The minimum direct gap of crystals that contain indium: a targeted search

Among 11 crystals that contain indium, a crystal is sought whose minimum direct gap equals 1.25 eV to within 0.07 eV. Candidates are calculated one after the other with r2SCAN in the unnamed plane-wave code. Earlier calculations provide the volume per atom for each candidate, as given in the following table.

| candidate | structure | volume per atom (Å³) |
|---|---|---|
| Al2GaInSb4 | P3m1 | 30.68 |
| AlIn5Sb6 | P3m1 | 34.19 |
| MgInAsSe | R3m | 27.65 |
| NaInTe2 | I4/mcm | 31.83 |
| AlGaIn4N6 | Cm | 13.87 |
| Ga5InN6 | R3 | 12.01 |
| ScAlGa4In2S12 | P1 | 20.80 |
| Al2In3SbP4 | Cm | 25.20 |
| Zn2GaIn3O8 | R-3m | 12.11 |
| AlInO3 | P6_3/mmc | 10.87 |
| AlIn4As2P3 | R3m | 25.69 |

For crystals that contain indium, earlier results indicate that the minimum direct gap is mostly smaller where the volume per atom is larger. The choice of the next candidate follows this.

A first calculation for AlIn5Sb6 yields 0.27 eV.

Since the value is too low, a candidate with a smaller volume per atom follows, namely Al2In3SbP4 with 25.20 Å³. The calculation gives 1.23 eV.

The result matches the target of 1.25 eV, so this is the crystal that was looked for.